For WMoTe4 (single layer), the task is to find the biaxial strain in its plane at which the work function equals 4.45 eV to within 0.01 eV. The runs below are PBEsol calculations done in VASP 6.6.1. The set of allowed settings is limited to 0, +1, +2 and +4 %.

At +1 %, the first run gives a value of 4.52 eV. We are above the target, but one run cannot tell us the direction. A second run at 0 % gives 4.45 eV. Since this is close enough to 4.45 eV, the search is complete.